The task is to pick, from 10 crystals that contain carbon, a crystal whose density is 5.76 g/cm³, give or take 0.20 g/cm³. Each candidate is calculated in turn with PBE, using VASP. The following table gives the mean atomic mass of each candidate. These values are known before the search begins.

```
candidate	mean atomic mass (u)
TaNb4C5 (Amm2)	61.3
VSi5C6 (P-4m2)	22.0
CO2 (P4_32_12)	14.7
Ta2SiC (Pmm2)	100.5
TiCrCN (Cm)	31.5
Si5GeC6 (P31m)	23.8
Gd3SnC (Pm-3m)	120.5
HfSi2C3 (P6_3mc)	45.1
Hf2Nb4B2C3 (C2)	71.5
Si5SnC6 (P31m)	27.6
```

Let us use what is already known about crystals that contain carbon. For these crystals, earlier results show that a higher mean atomic mass mostly comes with a higher density, and this helps us decide which candidate to try.

We begin the search with TaNb4C5. The result is 8.75 g/cm³. Since the value exceeds the target, the next candidate should have a lower mean atomic mass. The calculation for VSi5C6, whose mean atomic mass is 22.0 u, gives 3.40 g/cm³. If we draw a straight line through the last two results, it reaches the target at a mean atomic mass of roughly 39.3 u. The closest remaining candidate is HfSi2C3 (45.1 u), which gives 6.10 g/cm³. A linear estimate from the last two results suggests a mean atomic mass of about 42.2 u. Among the crystals still left, TiCrCN is nearest, at 31.5 u. Its result is 5.62 g/cm³. This falls within the tolerance, so the search is complete after four runs, and this crystal is our answer.